Finding the biaxial strain in the (001) plane at which ZrHf2SiO8 (I-4m2) reaches a target band gap

For ZrHf2SiO8 (I-4m2), the biaxial strain in the (001) plane is sought at which the band gap comes to 4.13 eV, with a tolerance of 0.01 eV. Each run is a PBEsol calculation in GPAW. Calculations are available only at -1.5, -0.75, 0, +0.75 and +1.5 %.

The first run, at 0 %, gives 4.18 eV. The value exceeds the target, but one run alone does not reveal the direction to go. A second run at -0.75 % gives 4.13 eV. The result is close enough to 4.13 eV to lie within the tolerance, so the search stops here.